**The transverse strain of GaAlN2 (R3m) as a function of strain along [11-20] under uniaxial stress**

At which strain along [11-20] under uniaxial stress does the transverse strain of GaAlN2 (R3m) reach -0.206 %, within 0.040 %? Calculations with PBEsol in VASP 6.6.1 are used to answer this. Calculations are available at -1.5, -0.75, +0.75 and +1.5 % and at no other settings.

The search opens with a run at +1.5 %, which gives -0.381 %.
The value so far is too low. Since a crystal that is stretched in one direction usually shrinks across it, the next setting is -0.75 %, which gives 0.182 %.
Fitting a straight line to the last two runs gives an estimate of about +0.80 % for the target. With +0.75 % as the nearest available setting, the result is -0.189 %.
That is close enough to the target of -0.206 %, so no further run is needed.